The task is to find, among 8 films with (11-20) faces, one whose minimum direct gap equals 0.622 eV to within 0.100 eV. Candidates are calculated one after another with vdW-DF-cx, using SIESTA.

Previous calculations have established the mean nearest-neighbour distance of all the candidates, which are summarised in the table below.

```
candidate,crystal structure,film,mean nearest-neighbour distance (Å)
GaInTe2(11-20),R-3m,4.3 Å,2.9029
LiAgCl2(11-20),R3m,6.0 Å,2.4114
SrCd2SbP(11-20),P3m1,6.8 Å,2.7677
KCaCO3F(11-20),P-6m2,10.3 Å,1.7827
InGaZnO4(11-20),R3m,6.6 Å,1.9576
InCuO2(11-20),R3m,3.5 Å,1.9650
LiCl(11-20),wurtzite,5.9 Å,2.3596
Al2CuAgO4(11-20),P-6m2,7.3 Å,1.8760
```

The choice of candidates is guided by a trend seen in earlier results for films with (11-20) faces, in which a larger mean nearest-neighbour distance is mostly accompanied by a smaller minimum direct gap. The first candidate is LiCl(11-20), whose minimum direct gap comes out as 5.978 eV. The result exceeds the target, and the search turns to a larger mean nearest-neighbour distance. The choice is GaInTe2(11-20), at 2.9029 Å, which yields 0.664 eV. That matches the target of 0.622 eV, so this crystal is the one being looked for.